## Screening films that contain lead by ionisation energy

Which of 9 films that contain lead has an ionisation energy of 7.15 eV, within 0.08 eV? The ionisation energy is calculated with LDA in Quantum ESPRESSO 7.5 for one candidate at a time. Values of the mean nearest-neighbour distance for all candidates are available from earlier calculations and appear below.

```
candidate       crystal structure    film  mean nearest-neighbour distance (Å)
Pb5SeS4(100)               I4/mmm   4.2 Å                                 2.69
ZrPbS3(010)                  Pnma   3.7 Å                                 2.45
PbClF(100)                 P4/nmm  10.0 Å                                 2.56
Pb2TeSe(11-20)               R-3m   4.4 Å                                 2.84
Pb2SeS(110)                P4/mmm  11.9 Å                                 2.76
WPbO4(001)                 I4_1/a  11.6 Å                                 1.91
PbF2(111)                fluorite  17.0 Å                                 2.45
SnPb4Se5(100)              I4/mmm   4.3 Å                                 2.77
PbS(001)                rock salt   8.8 Å                                 2.83
```

The choice is guided by earlier results for films that contain lead: in these, a larger mean nearest-neighbour distance mostly comes with a lower ionisation energy. For Pb2SeS(110), the first candidate, the result is 4.57 eV. Since the result is too low, the next candidate has a smaller mean nearest-neighbour distance. This is ZrPbS3(010), at 2.45 Å, and it gives 6.36 eV. Next, because the value is too low, comes WPbO4(001), whose mean nearest-neighbour distance of 1.91 Å is smaller. Its result is 7.13 eV. Since this is within the tolerance of the target value, this crystal is the one that was looked for, found after three runs.